# Adjusting biaxial strain in the (001) plane to set the volume per atom of Ca2ZnN2 (I4/mmm)

Objective: find the biaxial strain in the (001) plane at which the volume per atom of Ca2ZnN2 (I4/mmm) reaches 16.323 Å³ within 0.030 Å³. Each run is a PBE calculation in GPAW. Runs are available only at the following settings: 0, +0.8, +1.6 and +2.4 %.

The initial calculation at +2.4 % yields 16.972 Å³.

As stretching a crystal usually gives it more volume, a value that is too high indicates on which side to continue. The next run uses +1.6 % and yields 16.752 Å³.

A straight line through the last two runs reaches the target at about +0.04 %. The nearest available setting is 0 %, which gives 16.322 Å³.

The search is terminated: the tolerance is satisfied after three runs.